# Which of the gallium-doped crystals has the wanted substitution energy

The task is to find, among 16 gallium-doped crystals, one with a substitution energy of -0.85 eV, to within 0.06 eV. Each candidate is calculated separately with PBE in GPAW.

Values of the change in volume per atom for all candidates, known from earlier calculations, are given here.

<table>
<tr><th>candidate</th><th>crystal structure</th><th>defect</th><th>change in volume (%)</th></tr>
<tr><td>Zn2SeS</td><td>P6_3mc</td><td>Ga-doped, cell of 32 atoms</td><td>1.5</td></tr>
<tr><td>Ti2AlC</td><td>P6_3/mmc</td><td>Ga-doped, cell of 32 atoms</td><td>-0.1</td></tr>
<tr><td>ZnCd3Se2S2</td><td>Pm</td><td>Ga-doped, cell of 32 atoms</td><td>-0.1</td></tr>
<tr><td>SiGe2Sn</td><td>R3m</td><td>Ga-doped, cell of 28 atoms</td><td>0.0</td></tr>
<tr><td>PdIrGe</td><td>P4/nmm</td><td>Ga-doped, cell of 24 atoms</td><td>-0.1</td></tr>
<tr><td>SiSnC2</td><td>I-42d</td><td>Ga-doped, cell of 32 atoms</td><td>-1.2</td></tr>
<tr><td>BaAlGe</td><td>P-6m2</td><td>Ga-doped, +2.25% biaxial strain in the (0001) plane, cell of 24 atoms</td><td>-0.2</td></tr>
<tr><td>Si5GeSnC5</td><td>P3m1</td><td>Ga-doped, cell of 48 atoms</td><td>1.1</td></tr>
<tr><td>Si3Ge4</td><td>R3m</td><td>Ga-doped, cell of 42 atoms</td><td>0.1</td></tr>
<tr><td>Nb2AlC</td><td>P6_3/mmc</td><td>Ga-doped, cell of 32 atoms</td><td>-0.1</td></tr>
<tr><td>Si5Ge3</td><td>Pm</td><td>Ga-doped, cell of 32 atoms</td><td>0.7</td></tr>
<tr><td>Cr3Si</td><td>Pm-3n</td><td>Ga-doped, cell of 32 atoms</td><td>0.7</td></tr>
<tr><td>SiGe5</td><td>R3</td><td>Ga-doped, cell of 24 atoms</td><td>0.5</td></tr>
<tr><td>AlIn2As3</td><td>I-4m2</td><td>Ga-doped, cell of 30 atoms</td><td>0.2</td></tr>
<tr><td>Li</td><td>hcp</td><td>Ga-doped, cell of 36 atoms</td><td>-3.0</td></tr>
<tr><td>SnC</td><td>rock salt</td><td>Ga-doped, cell of 32 atoms</td><td>-1.3</td></tr>
</table>

Within gallium-doped crystals, the substitution energy has mostly been higher where the change in volume per atom is larger, according to earlier results. This rule, limited to gallium-doped crystals, steers the choice of candidates. We begin with Ga-doped Si5GeSnC5. Its substitution energy comes out as 0.49 eV. That is too high, so the next candidate has a smaller change in volume per atom: Ga-doped SnC, with -1.3 %. It gives 0.09 eV. Since the result lies above the target, we turn to a crystal with a smaller change in volume per atom. This is Ga-doped Li, at -3.0 %, and it gives -0.84 eV. This is close enough to -0.85 eV, so this crystal is the answer to the search.